At what strain along [0001] under uniaxial stress is the volume per atom of WN (WC type) 10.09 Å³, to within 0.01 Å³? We find out with LDA calculations in Quantum ESPRESSO 7.5. Runs are possible only at 0, +1.5, +3 and +4.5 %.

Starting at +1.5 %, the calculation returns 9.97 Å³. With the value too low, the search turns to +3 %, because stretching a crystal usually gives it more volume. The run gives 10.03 Å³. The linear estimate from the last two runs is about +4.5 %. We run at +4.5 %, the closest available setting, and get 10.09 Å³. This lies within the tolerance, so the search ends after three runs.